To see where the band gap of Mg2Ge (antifluorite) comes to 0.44 eV within 0.01 eV, I varied the isotropic strain and calculated each case with r2SCAN in the unnamed code. I can't choose the setting freely. The runs can be done at -5.76, -3.12, -1.25, -0.76 and 0 % and at no other values.

At -0.76 %, the first result was 0.42 eV.
The value was below the target. Since a single run doesn't show the direction, I made a second one at -3.12 %, which gave 0.36 eV.
A linear estimate from the two latest runs gives about +0.03 %. The nearest available setting is 0 %, and there the result was 0.44 eV.
This is close enough to 0.44 eV, and the search ended with that run.